The task is to find the biaxial strain in the (0001) plane at which HfMoN2 (P-6m2) has a Fermi velocity of 2.87 ×10⁵ m/s, to within 0.03 ×10⁵ m/s. Calculations with PBE, performed in VASP, provide the answer. The setup permits calculations at -2, -1, 0, +1 and +2 %, and no other values can be chosen.

The run at 0 % serves as a starting point and gives 2.71 ×10⁵ m/s. The result falls short of the target. With only one run, the direction is not yet known, so +2 % is tried next, giving 3.05 ×10⁵ m/s. A straight line through the last two runs reaches the target at about +0.9 %. The nearest available setting is +1 %, which gives 2.88 ×10⁵ m/s. This agrees with the target of 2.87 ×10⁵ m/s within the tolerance, which concludes the search after three runs.

The runs described in this section are listed below in chronological order.

| strain (%) | mean Fermi velocity (×10⁵ m/s) |
|---|---|
| 0 | 2.71 |
| 2 | 3.05 |
| 1 | 2.88 |